### Pressure and the lattice parameter c of VPb2BiO6 (P4/mmm)

At which pressure does the lattice parameter c of VPb2BiO6 (P4/mmm) reach 8.08 Å, within 0.01 Å? Calculations with SevenNet-0 in SevenNet answer this question. For this search, the permitted settings are 0, 3, 6 and 12 GPa and no others.

With the first setting, 0 GPa, the value is 8.21 Å. It is known that pressure usually shortens the lattice parameters. As the current value is too high, the next setting is 6 GPa, and it gives 8.08 Å. That is close enough to 8.08 Å, so the search stops after two runs.